## Picking a crystal from the films with (11-20) faces by its electron affinity

Target: an electron affinity of 2.071 eV, within 0.070 eV, among 11 films with (11-20) faces. Calculations are HSE06@PBE in GPAW, one candidate per run. Geometries: relaxed earlier with PBE, then kept fixed for these calculations.

From earlier calculations I already have the band gap of each candidate:

```
candidate         crystal structure                    film  band gap (eV)
ZnS(11-20)                   P6_3mc                   9.6 Å            3.6
Zn2SeS(11-20)                  P3m1                   7.9 Å            3.3
ZnCdTe2(11-20)                  R3m                   9.0 Å            2.2
LiTaO3(11-20)                   R3c                  10.4 Å            5.3
SiGe5(11-20)                   P3m1         4.0 Å, H-capped            2.5
Al2SbP(11-20)                   R3m                   8.3 Å            1.5
MgZnO2(11-20)                 P-6m2                   3.5 Å            3.1
BaSr2MgO4(11-20)                  –  8 Å, Mg at the surface            3.0
AlN(11-20)                 wurtzite                   9.4 Å            4.2
GaAs(11-20)                wurtzite                   6.1 Å            1.5
BN(11-20)                  wurtzite                  10.2 Å            5.5
```

For films with (11-20) faces, earlier results suggest that when the band gap is larger, the electron affinity is mostly smaller. That guides my next pick. The first candidate is LiTaO3(11-20), and its electron affinity comes out as 2.579 eV. Above target. Next candidate: BN(11-20), band gap 5.5 eV, which is larger. It gives 2.095 eV. Close enough to 2.071 eV. This is the one.